# Screening crystals that contain silicon for a wanted value of band gap

I want to find, among 10 crystals that contain silicon, one with a band gap of 2.1 eV within 0.1 eV. Each candidate is calculated separately with PW91 in PySCF. The geometries come from a prior relaxation with PBE.

Known in advance is the mean atomic mass of each candidate, as follows.

| candidate | mean atomic mass (u) |
|---|---|
| PtSi (wurtzite) | 111.58 |
| ZrSiO4 (I4_1/amd) | 30.55 |
| SiGe (Pm) | 50.36 |
| SiC (P6_3mc) | 20.05 |
| Si3Ge (P3m1) | 39.22 |
| Pt2SiGe (P4/mmm) | 122.72 |
| Si5Sn (P31m) | 43.19 |
| SiC (P3m1) | 20.05 |
| SiGe3 (P-4m2) | 61.49 |
| Si2Ge3 (R3m) | 54.81 |

I choose using a trend from earlier results for crystals that contain silicon: where the mean atomic mass is higher, the band gap is mostly smaller. First I calculate Si3Ge: 0.5 eV. Since that falls short, I pick SiC (P6_3mc), with the lower mean atomic mass of 20.05 u. Its result is 2.1 eV. This crystal is the answer, and I need no further candidates.